The question here is at which strain along [11-20] under uniaxial stress the band gap of Se (P3_221) reaches 0.275 eV, within 0.006 eV. I answered it with LDA calculations in FLEUR. The structures used here come from an earlier relaxation with PBE+D3(BJ), not with the method used for these values. Keep in mind that we can run it at -1.6, -0.8, 0, +0.8 and +1.6 %, and at no other setting.

The first run, at 0 %, gave 0.336 eV. That is too high, and from one run alone it isn't clear which way to go, so the second run was at +0.8 %. It gave 0.363 eV. Going by a straight line through the last two points, the target should be reached near −1.81 %. The nearest available setting, −1.6 %, gave 0.275 eV. This result is close enough to 0.275 eV, so no further runs are needed. The search took three runs in total.